### Finding the biaxial strain in the (0001) plane that gives ZrTiS4 (P-3m1) a chosen strain normal to the plane

For ZrTiS4 (P-3m1), we search for the biaxial strain in the (0001) plane that brings the strain normal to the plane to -1.544 %, accepting any result within 0.200 %. All runs use MACE-MPA-0+D3(BJ) in MACE 0.3.16. Runs are available at -2.4, -1.2, +1.2 and +2.4 % and at no other settings.

We begin at -1.2 % and obtain 0.730 %. The value obtained so far is too high. Since a crystal that is stretched in a plane usually gets thinner across it, the next run uses +2.4 %, which gives -1.596 %. With this result inside the tolerance, we stop after two runs. An interpolation between the runs suggests that the value would be exactly -1.544 % at about +2.32 %.